The task here is to find the biaxial strain in the (100) plane that brings the mean nearest-neighbour distance of InSb (Immm) to 2.9569 Å, with a tolerance of 0.0020 Å. The answer comes from calculations with PET-OMAD-S using UPET 0.3.1. Calculations are available only at the following settings: -1.5, -1, -0.5 and 0 %.

The search begins at -0.5 %, where the result is 2.9878 Å. The value so far is too high. Since stretching a crystal usually moves its atoms apart, the next setting should lie on the side this indicates, so we try -1 %. It gives 2.9728 Å. A straight line through the last two runs reaches the target at about -1.53 %. The nearest available setting is -1.5 %, which gives 2.9578 Å. With this, the target of 2.9569 Å is met within the tolerance, and the search is complete.